**Which of the films with (11-20) faces has the wanted ionisation energy**

I was looking for one among 12 films with (11-20) faces with an ionisation energy of 5.087 eV, to within 0.040 eV. Each candidate was calculated in turn in VASP 6.6.1 using PBE. Before these runs, the structures had already been relaxed with PBEsol. I started from the band gap values that earlier calculations had produced for the candidates:

```json
[
  {"candidate": "InCuSe2(11-20)", "crystal structure": "P3m1", "film": "8.1 Å", "band gap (eV)": 0.7},
  {"candidate": "Al2PN(11-20)", "crystal structure": "R3m", "film": "6.9 Å", "band gap (eV)": 1.4},
  {"candidate": "AlTlSeS(11-20)", "crystal structure": "R3m", "film": "3.7 Å", "band gap (eV)": 1.8},
  {"candidate": "Cd2PI(11-20)", "crystal structure": "R3m", "film": "6.5 Å", "band gap (eV)": 1.6},
  {"candidate": "Sn5Se4S(11-20)", "crystal structure": "R-3m", "film": "4.2 Å", "band gap (eV)": 1.2},
  {"candidate": "B2PN(11-20)", "crystal structure": "R3m", "film": "8.7 Å", "band gap (eV)": 0.2},
  {"candidate": "Cs2BrCl(11-20)", "crystal structure": "R-3m", "film": "10.0 Å", "band gap (eV)": 4.0},
  {"candidate": "LiNbO3(11-20)", "crystal structure": "R3c", "film": "10.3 Å", "band gap (eV)": 3.1},
  {"candidate": "NaBiS2(11-20)", "crystal structure": "R-3m", "film": "8.0 Å", "band gap (eV)": 1.8},
  {"candidate": "BeGeAs2(11-20)", "crystal structure": "P3m1", "film": "7.6 Å", "band gap (eV)": 0.7},
  {"candidate": "AlBP2(11-20)", "crystal structure": "P3m1", "film": "13.9 Å", "band gap (eV)": 0.4},
  {"candidate": "Al2B3As5(11-20)", "crystal structure": "R3m", "film": "7.2 Å", "band gap (eV)": 0.6}
]
```

Among films with (11-20) faces, earlier results showed band gap and ionisation energy mostly rising together: a larger band gap usually meant a higher ionisation energy. This guided the choice. The first candidate was B2PN(11-20), and its ionisation energy came out as 4.791 eV. Since the value was too low, I went for InCuSe2(11-20), with a larger band gap of 0.7 eV. It came out at 5.066 eV. That was within the tolerance of the target, so this crystal was the one I was looking for.